At which biaxial strain in the (0001) plane would the minimum direct gap of CdZnS2 (P3m1) come to 2.56 eV, within 0.01 eV? We answered this with GLLB-SC runs in GPAW. The structures had been relaxed beforehand with PBEsol. The available runs covered -2, -1, 0, +1 and +2 % and no other settings.

The search began at 0 %, with a result of 2.68 eV. The value was above the target, and the direction was not yet known, so we tried +2 % next. This gave 2.73 eV.

Reversing direction, we ran at -2 %, with a result of 2.56 eV. This was within the tolerance, and the search ended after three runs.